Search over the share of C replaced by Ge for a target mean nearest-neighbour distance of SiC (zinc blende)

Using PW91 in GPAW, we searched for the share of C replaced by Ge at which the mean nearest-neighbour distance of SiC (zinc blende) came to 1.9941 Å, within 0.0300 Å. Runs were possible only at the settings 0, 25, 50, 75 and 100 %, so the calculations were limited to these values.

The first setting tried was 50 %, and the result was 2.0852 Å. The value was above the target. Since one run could not show the direction, a second run was made at 100 %, which gave 2.4283 Å. A linear estimate based on the last two runs gave about 37 %. The run at the nearest available setting, 25 %, gave 2.0086 Å. The result was within the tolerance, and the search ended here after three runs.